For Ru (hcp), the task is to find the biaxial strain in the (0001) plane at which the volume per atom comes to 13.78 Å³, give or take 0.02 Å³. The runs were done with optB86b-vdW in VASP. Since the calculations can only be done at 0, +0.75, +1.5 and +2.25 %, the question really comes down to which of these settings gets closest.

The first run, at 0 %, gives 13.48 Å³. The current result is too low, and stretching a crystal usually gives it more volume. Putting those two together, the next setting to try was +1.5 %. It gave 13.77 Å³. That is within the tolerance, so the search stops here.